## Searching among crystals that contain niobium for a chosen elastic constant C44

We seek a crystal with an elastic constant C44 of 91.9 GPa, within 5.0 GPa, among 16 crystals that contain niobium. Each candidate is calculated in turn with PET-OMat-S, using UPET.

The formation energy of every candidate is known from earlier calculations. The following table collects these values.

```
candidate,structure,formation energy (eV/atom)
NbCo2Mo,P4mm,0.063
NbAlSiC,P-3m1,-0.003
NbAlRu2,Heusler,-0.619
YNbC2,R-3m,-0.464
NbInS4,R-3m,-0.479
TaNb2C3,P-6m2,-0.170
NbCr2RuC2,P4mm,0.090
Nb6AlPt,Pm-3,-0.315
Nb3Ge,Pm-3n,-0.288
TiNbAl2Ru4,P4/mmm,-0.695
ZrNb5CN5,P3m1,-1.056
Nb3V2N5,R-3m,-0.946
Ti3NbC4,P-43m,-0.169
NbAl10Co,R-3,-0.160
HfNbAlN3,P3m1,-1.275
NbAl2Mo3N6,P3m1,-0.678
```

For crystals that contain niobium, the elastic constant C44 has mostly decreased as the formation energy increased in earlier results. The choice of the next candidate follows this pattern. The calculation begins with TaNb2C3 and yields 49.9 GPa. The result is below the target. Moving to a lower formation energy leads to NbInS4, whose formation energy is −0.479 eV/atom. The calculation gives 23.0 GPa. The result for NbInS4 moved away from the target, against the rule of thumb. The formation energy is therefore not all that counts. The search goes on. Since the result is too low, a candidate with a lower formation energy is chosen. Nb3V2N5 has a formation energy of −0.946 eV/atom and gives 159.8 GPa. A linear estimate based on the two most recent results suggests a formation energy of about −0.714 eV/atom. The nearest remaining crystal is TiNbAl2Ru4, whose formation energy is −0.695 eV/atom. It gives 95.4 GPa. It meets the target of 91.9 GPa within the tolerance. The search ends after four runs.